## HfTi3Si4 (Pmmm): volume per atom against pressure

We seek the pressure at which HfTi3Si4 (Pmmm) has a volume per atom of 14.41 Å³, to within 0.04 Å³. The volume per atom is calculated with r2SCAN using VASP. Consider only 0, 2.5, 5 and 7.5 GPa, since runs at any other setting are not possible here.

The run at 0 GPa returns 15.17 Å³. The current result is too high. It is known that pressure lowers the volume per atom. The search therefore moves to 2.5 GPa, which gives 14.88 Å³.

Drawing a straight line through the last two results puts the target near 6.6 GPa. The closest setting available is 7.5 GPa. It gives 14.39 Å³. The result is within the tolerance of the target value, so no further run is needed. The search took three runs.

The runs described above are listed below in the order in which they were made.

| pressure (GPa) | volume per atom (Å³) |
|---|---|
| 0 | 15.17 |
| 2.5 | 14.88 |
| 7.5 | 14.39 |